# Finding the biaxial strain in the (0001) plane that gives MgGeN2 (R3m) a target strain normal to the plane

Goal: a strain normal to the plane of −0.76 % (tolerance 0.07 %) for MgGeN2 (R3m), by adjusting the biaxial strain in the (0001) plane. Method: LDA in CP2K. The available settings are limited to -2, -1, +1 and +2 %, and I have no runs at any other value.

Starting point: −2 %, result 0.72 %.
At this point the result is too high. I know that a crystal that is stretched in a plane usually gets thinner across it, so the next setting to try is +1 %. It gave −0.36 %.
From a straight line through the last two runs I expected the target near +2.1 %. The run at +2 %, the nearest setting, gave −0.72 %.
The result lies within the tolerance of the target, so no further runs are needed.

The following table gives each run I performed, in the order in which it was done.

| strain (%) | normal strain (%) |
|---|---|
| −2 | 0.72 |
| 1 | −0.36 |
| 2 | −0.72 |